Goal: an electron affinity of 2.6 eV, within 0.1 eV, among 15 films that contain aluminium. Method PBE+D4, program CP2K, one crystal per run. Before the runs, all structures had been relaxed with PBE. Earlier calculations give the following band gap for the candidates.

```json
[
  {"candidate": "Al4InAs2P3(010)", "crystal structure": "Cm", "film": "4.0 Å", "band gap (eV)": 2.084},
  {"candidate": "Al2O3(10-11)", "crystal structure": "R-3c", "film": "7.9 Å", "band gap (eV)": 3.622},
  {"candidate": "Al4GaP5(11-20)", "crystal structure": "R3m", "film": "5.8 Å", "band gap (eV)": 0.444},
  {"candidate": "LuAlO3(11-20)", "crystal structure": "R3c", "film": "10.5 Å", "band gap (eV)": 3.668},
  {"candidate": "Al9SbAs2N6(100)", "crystal structure": "–", "film": "10 Å, Sb at the surface", "band gap (eV)": 1.315},
  {"candidate": "Al5As3P2(11-20)", "crystal structure": "R3m", "film": "8.0 Å", "band gap (eV)": 1.274},
  {"candidate": "Al4SbAsP2(010)", "crystal structure": "Cm", "film": "6.1 Å", "band gap (eV)": 0.179},
  {"candidate": "Al2InAs2P(100)", "crystal structure": "Imm2", "film": "8.2 Å", "band gap (eV)": 1.268},
  {"candidate": "AlGa4P5(100)", "crystal structure": "Imm2", "film": "3.9 Å", "band gap (eV)": 2.052},
  {"candidate": "AlGa3SbAs3(11-20)", "crystal structure": "P3m1", "film": "10.3 Å", "band gap (eV)": 0.962},
  {"candidate": "Al2CS(11-20)", "crystal structure": "R-3m", "film": "6.4 Å", "band gap (eV)": 0.473},
  {"candidate": "Al3AsN2(100)", "crystal structure": "–", "film": "10 Å, As at the surface", "band gap (eV)": 1.326},
  {"candidate": "AlHO2(110)", "crystal structure": "Pnma", "film": "6.9 Å", "band gap (eV)": 3.138},
  {"candidate": "AlGa2As3(11-20)", "crystal structure": "P3m1", "film": "8.1 Å", "band gap (eV)": 1.140},
  {"candidate": "AlGaPN(11-20)", "crystal structure": "R3m", "film": "8.7 Å", "band gap (eV)": 0.260}
]
```

Guide for the search: in earlier results for films that contain aluminium, electron affinity mostly falls as band gap rises, a larger band gap going with a smaller electron affinity.

Run 1, Al5As3P2(11-20): electron affinity 4.2 eV.

Above target, so larger band gap next: LuAlO3(11-20), band gap 3.668 eV, gives 2.5 eV.

That meets the target of 2.6 eV, so this crystal is the one looked for. Stopped after two runs.